This entry tracks a search over strain along [001] under uniaxial stress for Na2Te (antifluorite). The target is a volume per atom of 31.393 Å³ within 0.020 Å³, and each run uses PBEsol in Quantum ESPRESSO. Available settings for the runs: -3, -2, -1 and 0 %, and no others.

Run 1, at 0 %, comes out at 31.818 Å³. Current result is too high, and stretching a crystal usually gives it more volume. That points to -1 %, which comes out at 31.675 Å³. The target should fall at about -3.0 %, going by a straight line through the last two runs. -3 % is the nearest available choice and gives 31.389 Å³. This meets the tolerance. Search finished.